Finding the share of As replaced by Bi at which InAs (zinc blende) reaches a target lattice parameter a

Exercise: at which share of As replaced by Bi does the lattice parameter a of InAs (zinc blende) reach 6.597 Å, within 0.030 Å? Calculations with r2SCAN in the unnamed code answer this. Runs are possible only at 0, 25, 50, 75 and 100 %.

A first run at 25 % yields 6.271 Å. One run below the target fixes no direction, so a second is made at 75 %, giving 6.594 Å. Close enough to 6.597 Å, within the tolerance. Done.